Finding the biaxial strain in the (001) plane that gives TiO2 (I4_1/amd) a target band gap

I look for the biaxial strain in the (001) plane that gives TiO2 (I4_1/amd) a band gap of 2.131 eV, within 0.010 eV. Method: LDA, run in CP2K. Before computing the values, I relaxed the structures with PBEsol. I have no settings other than -1.5, -0.75, 0, +0.75 and +1.5 % to work with.

First run, at 0 %: 1.962 eV.

Too low. One run does not show which way to go, so I try +0.75 %. It gives 1.892 eV.

A straight line through the last two runs reaches the target at about -1.81 %. The nearest setting available is -1.5 %, which gives 2.127 eV.

This result is within the tolerance, so no further runs are needed.